## Finding the biaxial strain in the (010) plane that gives PbAs2S4 (Pnma) the right density

To settle which biaxial strain in the (010) plane yields a density of 4.891 g/cm³ for PbAs2S4 (Pnma), within 0.009 g/cm³, a series of PET-OMat-S calculations was run in UPET 0.3.1. Because runs can only be performed at -0.75, 0, +0.75 and +1.5 %, the question comes down to choosing among these settings.

To begin with, a run at 0 % gives 4.824 g/cm³. So far the result is too low. Physics offers a guide here: stretching a crystal usually lowers its density. Following that hint, the next run uses -0.75 % and yields 4.889 g/cm³. This is within the tolerance of the target value, so no further runs are needed.